At which biaxial strain in the (0001) plane does the in-plane stress of Ge2SnTe3 (P-3m1) reach 0.75 GPa, within 0.09 GPa? We answer this with PET-OMat-S calculations in UPET. We can only run the calculations at -2, -1, +1 and +2 %.

First setting: +2 %. Result: 0.99 GPa.

Because more stretching needs more tensile stress and the current value is too high, the next setting to try is -1 %. This yields -0.60 GPa.

Between -1 % and +2 % the value crosses the target, so we place the next run at +1 %. The result is 0.56 GPa.

The target of 0.75 GPa lies between the results for +1 % and +2 %, which are neighbouring settings, but neither result is within the tolerance. The closest is +1 %, with 0.56 GPa. A straight line between the two results reaches the target at about +1.4 %.